**A search of crystals of space group R3m for a given minimum optical phonon frequency**

Calculations with PET-OMat-S in UPET 0.3.1 are used to search 11 crystals of space group R3m for one with a minimum optical phonon frequency of 55.28 cm⁻¹, within 2.00 cm⁻¹. Only one candidate is calculated at a time.

Earlier calculations provide the bulk modulus for every candidate, as given in the following table.

| candidate | bulk modulus (GPa) |
|---|---|
| CrCdSe2 | 48 |
| TiNbAl3Ni3 | 139 |
| InNi2BiSb2 | 71 |
| FeNiPdPt | 184 |
| CaMgTeSe | 47 |
| Al2PN | 110 |
| Al2Ga2In3P7 | 69 |
| Zn4HgS5 | 64 |
| InAu2BiSb2 | 60 |
| Ga6InSb4As3 | 46 |
| Mg2Zn5Te6S | 40 |

Earlier results for crystals of space group R3m show a tendency for a higher bulk modulus to go with a higher minimum optical phonon frequency, and this tendency guides the search.

For InAu2BiSb2, taken first, the minimum optical phonon frequency comes out as 23.43 cm⁻¹. Since the result falls short of the target, the next candidate should have a higher bulk modulus. Al2PN is chosen (110 GPa), and 157.70 cm⁻¹ is obtained. A straight-line estimate gives a bulk modulus of approximately 72 GPa for the target. Of the candidates left, InNi2BiSb2 lies nearest, at 71 GPa, and a value of 55.80 cm⁻¹ is found. This meets the target: InNi2BiSb2 gives 55.80 cm⁻¹.